### Screening crystals of space group Cm by minimum direct gap

The question is which of 14 crystals of space group Cm reaches a minimum direct gap of 0.85 eV, to within 0.10 eV. Each candidate is calculated separately with PBEsol, using VASP 6.6.1.

The following table gives the volume per atom of the candidates, taken from earlier calculations.

| candidate | volume per atom (Å³) |
|---|---|
| Sc2AlN3 | 12.206 |
| AlGa5In2N8 | 12.192 |
| SbAs3Te5Se | 27.416 |
| Mg3Sc2Al3InO12 | 10.923 |
| Mg3Cd3SeS5 | 24.231 |
| BiSbTe2Se | 30.697 |
| LaYSc2O6 | 13.028 |
| Zn5PbSe3S3 | 22.848 |
| La4LuYO9 | 14.960 |
| Na2HgSiTeSe3 | 27.157 |
| YAlGa4N6 | 12.101 |
| ScGa2In3N6 | 13.860 |
| Zn2CdHgTe4 | 30.987 |
| AlGa2As3N6 | 13.354 |

Among crystals of space group Cm, a larger volume per atom mostly goes with a smaller minimum direct gap, as earlier results show. We use this to choose among the candidates.

1. The first calculation is for Mg3Cd3SeS5 and gives 1.81 eV.
2. The value exceeds the target, so a crystal with a larger volume per atom comes next. For Zn2CdHgTe4, with 30.987 Å³, the result is 0.39 eV.
3. From the last two results, a straight line points to a volume per atom near 28.798 Å³. SbAs3Te5Se is nearest among those left, with 27.416 Å³, and gives 0.26 eV.
4. For SbAs3Te5Se, the value went the wrong way, contrary to the rule of thumb. This shows that the volume per atom is not the only factor. We continue. To raise the result, we choose a smaller volume per atom. The candidate Na2HgSiTeSe3 (27.157 Å³) gives 0.91 eV.

This crystal meets the target of 0.85 eV within the tolerance. The search ends here, after four runs.